### Exercise: the in-plane stress of Zr2TaCo2Si3 (Cmc2_1) as a function of the biaxial strain in the (001) plane

For Zr2TaCo2Si3 (Cmc2_1), we look for the biaxial strain in the (001) plane at which the in-plane stress comes to 3.22 GPa, allowing a deviation of 0.60 GPa. Each run uses PBEsol in the unnamed code. Calculations are available only at the following settings: -1.6, -0.8, +0.8 and +1.6 %.

At -1.6 %, the first result is -6.55 GPa. So far the result is too low. We know that more stretching needs more tensile stress. Following that, the next run uses -0.8 % and yields -3.21 GPa. A straight line through the last two runs reaches the target at about +0.74 %. The nearest available setting is +0.8 %, which gives 3.04 GPa. That value lies close enough to the target of 3.22 GPa, and the search stops after three runs.